The target is a lattice parameter c of 5.5660 Å ± 0.0100 Å for Zn2SeS (P-4m2). The share of Zn replaced by Mg is varied and each setting is evaluated with PBEsol in VASP. Calculations are available only at the following settings: 0, 25, 50, 75 and 100 %.

The first run, at 0 %, gives 5.4988 Å. With the first result, obtained at the end of the range, lying below the target, the remaining candidates all lie on one side. 25 % follows and yields 5.5627 Å. The target of 5.5660 Å is thus reached within tolerance after two runs.